**Finding the biaxial strain in the (0001) plane that gives NiAu (R-3m) the right mean nearest-neighbour distance**

This search looks for the biaxial strain in the (0001) plane that brings the mean nearest-neighbour distance of NiAu (R-3m) to 2.708 Å, to within 0.001 Å, using MACE-MPA-0 in MACE 0.3.16. Runs are available at -3, -2, -1 and 0 % and at no other settings.

At 0 %, the opening run comes out at 2.702 Å. The search began at the edge of the range, where the result turned out too low. That narrowed the options to settings on one side only, and the following run, with -2 %, gives 2.714 Å. A straight line through the last two runs reaches the target at about -1.0 %. The nearest available setting is -1 %, which gives 2.708 Å. That is within the tolerance, so the search ends there, after three runs.